We search 12 crystals of three elements for a crystal with an effective electron mass of 0.38 mₑ, accepting deviations up to 0.03 mₑ. Each candidate is calculated separately with mBJ in VASP 6.6.1. The geometries entering the calculations had been obtained earlier by relaxation with PBE. For each candidate, the band gap is already known from previous calculations, as the table shows.

```
candidate,band gap (eV)
Sn2Se3S (R-3m),1.0
HfSiC2 (P6_3mc),1.9
Cd5Te3Se2 (I-4m2),1.6
K2SiO3 (C2/c),5.3
MgCuF3 (P2/m),2.2
MgZnSe2 (P3m1),3.0
Zn5Te3Se2 (I-4m2),2.2
TaSbO5 (I4mm),3.1
Li3NO4 (Pnma),7.9
AlAuS2 (P6_3/mmc),2.5
ZnCd3Se4 (P-43m),2.0
NaLiTe2 (P6_3/mmc),0.5
```

The choice of candidate follows a trend seen in earlier results for crystals of three elements: where the band gap is larger, the effective electron mass is mostly larger as well. For HfSiC2, with which the search opens, the result is 0.65 mₑ. To bring the value down toward the target, a crystal with a smaller band gap is chosen next: NaLiTe2, at 0.5 eV, which gives 0.28 mₑ. By a straight line through the last two results, the target lies near a band gap of 0.9 eV. Sn2Se3S comes closest among the rest (1.0 eV) and gives 0.39 mₑ. That agrees with the target of 0.38 mₑ closely enough, so this is the crystal in question, and the search stops.